Matching a target net spin moment per atom among crystals of space group R3 that contain lead

This search looked for a crystal among 10 crystals of space group R3 that contain lead whose net spin moment per atom came to 0.25 μB within 0.03 μB, calculating each candidate in turn with PBEsol in GPAW 26.7.0. Values of the mean nearest-neighbour distance, taken from earlier calculations, were available for all candidates and are listed below.

```
candidate	mean nearest-neighbour distance (Å)
MnCo3Sn3Pb	2.59
NiPbBi2O6	2.11
HfFe2PbO6	2.02
MnCo3Ge3Pb	2.39
Fe2SnPbO6	2.02
MnGa3Co3Pb	2.44
Fe3RuPb4	2.63
MnCo3Si3Pb	2.32
TiFe2PbO6	1.99
Ti2MnPbO6	1.97
```

Earlier results for crystals of space group R3 that contain lead had shown that those with a larger mean nearest-neighbour distance mostly had a larger net spin moment per atom. This guided the choice of candidates.

The first candidate was MnGa3Co3Pb, with a net spin moment per atom of 0.64 μB.

The result exceeded the target, and NiPbBi2O6, whose mean nearest-neighbour distance was 2.11 Å, was chosen for its smaller mean nearest-neighbour distance. It gave 0.20 μB.

Since the value was below the target, the search moved to a larger mean nearest-neighbour distance with MnCo3Si3Pb, at 2.32 Å, which gave 0.26 μB.

The result matched the target of 0.25 μB within the tolerance, so this crystal was the one sought.